Finding the biaxial strain in the (001) plane that gives TiMnPb2O6 (P4/mmm) the in-plane stress I want

The aim is to locate the biaxial strain in the (001) plane for which the in-plane stress of TiMnPb2O6 (P4/mmm) comes to -6.7 GPa within 0.6 GPa, using PBE in VASP 6.6.1. Keep in mind that the available settings are limited to -2, -1, +1 and +2 %.

At -1 %, the first result is -3.0 GPa.

Because more stretching needs more tensile stress, a result that is too high points toward -2 %. Running that setting gives -6.5 GPa. That meets the target within the tolerance, so we can stop here.